I tried to identify which of 12 crystals of the NiAs type has a minimum optical phonon frequency matching 173.5 cm⁻¹ within 4.0 cm⁻¹. For this I ran r2SCAN calculations in the unnamed code, one candidate at a time.

Earlier calculations give the bulk modulus for every candidate. I list them below.

| candidate | bulk modulus (GPa) |
|---|---|
| BaO | 75 |
| PdTe | 104 |
| ZrC | 227 |
| AlP | 114 |
| RhPb | 124 |
| InSn | 45 |
| ScTe | 67 |
| NiSb | 124 |
| MgTe | 50 |
| MoP | 226 |
| ZrTe | 99 |
| NiS | 146 |

For crystals of the NiAs type, earlier results suggest that the minimum optical phonon frequency is mostly higher when the bulk modulus is higher. I used this rule to pick candidates.

1. I started with BaO, which gave 79.1 cm⁻¹.
2. The value was too low. I therefore picked MoP, with a higher bulk modulus of 226 GPa, and got 171.0 cm⁻¹.

I found that MoP reaches 171.0 cm⁻¹, which meets the target, so the search ended here after two runs.